# Tuning the in-plane stress of NbO2 (I4_1/amd) by biaxial strain in the (001) plane

The question is which biaxial strain in the (001) plane brings the in-plane stress of NbO2 (I4_1/amd) to -11.100 GPa, within 2.000 GPa. Each run uses PBEsol in Quantum ESPRESSO. The search is limited to runs at -3, -1.5, +1.5 and +3 %.

Starting at -3 % gives -26.868 GPa. Because more stretching needs more tensile stress, a value that is too low points to -1.5 %. That setting gives -12.115 GPa. This is within tolerance of the target, -11.100 GPa, and the search ends after two runs.